Target: a density of 7.948 g/cm³ for Co3Si (P6_3/mmc), to within 0.007 g/cm³, by varying the strain along [0001] under uniaxial stress. Calculations were done with BEEF-vdW in VASP. Calculations can only be run at the following settings: 0, +1, +2 and +3 %.

The run at 0 % comes out at 8.088 g/cm³.

The value so far is too high. Since stretching a crystal usually lowers its density, the next run uses +2 %, which gives 8.000 g/cm³.

Drawing a straight line through the last two results suggests about +3.2 %. The nearest setting we can use is +3 %, giving 7.953 g/cm³.

Close enough to 7.948 g/cm³, so the search is complete.